At what pressure does the maximum zone-centre phonon frequency without LO shift of ScB2 (P6/mmm) come to 798 cm⁻¹, within 2 cm⁻¹? Calculations with PBEsol in CP2K provide the answer. Only a fixed set of settings could be run, namely 0, 1.5, 3 and 6 GPa.

The first run, at 1.5 GPa, gave 776 cm⁻¹. The result lay below the target, and with only one run the direction was unclear. A run at 6 GPa gave 799 cm⁻¹. The result meets the target of 798 cm⁻¹ within the tolerance, which ended the search after two runs. An interpolation between the runs places the exact value of 798 cm⁻¹ at about 5.80 GPa.